Tuning the mean nearest-neighbour distance of AlGa5Sb6 (P3m1) through the pressure

Aim: find the pressure at which AlGa5Sb6 (P3m1) has a mean nearest-neighbour distance of 2.69 Å, within 0.01 Å, using PBE in VASP. Settings are limited to 0, 1.5, 3, 4.5 and 6 GPa.

The search starts at 4.5 GPa, which gives 2.62 Å. Because pressure usually brings the atoms closer together, a value that is too low points to 1.5 GPa as the next setting. It gives 2.66 Å. A straight line through the last two runs reaches the target at about -0.7 GPa. The nearest available setting, 0 GPa, gives 2.69 Å. With this result inside the tolerance, the search is complete.